Exercise: which of 14 crystals that contain sodium has a band gap of 2.3 eV, within 0.2 eV? The band gap is calculated one candidate at a time with PBEsol in FLEUR. The crystal structures were relaxed beforehand with r2SCAN. Known values of the mean atomic mass for the candidates are as follows.

```
candidate,structure,mean atomic mass (u)
NaPbSb,P4/nmm,117.32
Na2TaNbO6,Fm-3m,41.58
NaPF6,Fm-3m,20.99
NaLi2LaBi2,P-3m1,98.96
NaH,rock salt,12.00
Cs2NaVCl6,Fm-3m,55.25
Na3Bi,P6_3/mmc,69.49
NaTlO2,R-3m,64.84
NaZnF3,Pnma,29.07
NaSrP,half-Heusler,47.19
NaWO3,cubic perovskite,50.97
NaCl,rock salt,29.22
KNaNb2O6,R3m,34.39
NaIrS2,P-3m1,69.83
```

For crystals that contain sodium, earlier results indicate that the band gap is mostly smaller where the mean atomic mass is higher. The choice of candidates follows this trend. We begin with NaPbSb and obtain 0.0 eV. The result is below target, so a lower mean atomic mass is called for. NaIrS2 has 69.83 u and comes out at 1.0 eV. This is too low, so a crystal with a lower mean atomic mass is tried next: NaWO3, whose mean atomic mass is 50.97 u. It gives 0.0 eV. The result for NaWO3 moved away from the target, against the rule of thumb. The mean atomic mass is therefore not the only factor. The search continues. Since the value falls short, I move to a lower mean atomic mass and choose NaPF6 (20.99 u). The result is 7.5 eV. A straight line through the last two results puts the target at a mean atomic mass of about 41.78 u. Of the remaining candidates, Na2TaNbO6 comes nearest (41.58 u). It gives 1.9 eV. The line through the two most recent results reaches the target near a mean atomic mass of 40.11 u. We take KNaNb2O6 (34.39 u) and obtain 2.3 eV. The search therefore ends with this crystal.